The question is which biaxial strain in the (001) plane gives Ga2AsN (Cm) a strain normal to the plane of -0.50 %, within 0.09 %. Runs at several settings with PBEsol in VASP 6.6.1 answer it. For reference, the available settings are -1, -0.5, +0.5 and +1 %, and no others.

A first run is made at -0.5 %. The result is 0.44 %. The current value is too high. From physics, a crystal that is stretched in a plane usually gets thinner across it, so the search steps to +1 %. This gives -0.88 %.

A linear estimate from the last two runs puts the target near +0.57 %. The closest setting that can be used is +0.5 %, and it gives -0.44 %. This falls within the tolerance, so the search is complete.